At what pressure does SnF4 (C2/c) reach a density of 5.72 g/cm³, to within 0.02 g/cm³? Calculations with HSE06+D3 in VASP can settle this. For this one, runs can be done at 0, 1, 2, 3 and 4 GPa and nowhere in between.

At 0 GPa the result is 5.46 g/cm³.

The value so far is too low. Since pressure raises the density, the next setting to try is 1 GPa, and that gives 5.61 g/cm³.

A linear estimate from the last two runs says about 1.7 GPa. So the next run is at 2 GPa, the nearest available, giving 5.73 g/cm³.

That is within the tolerance, so the search stops here.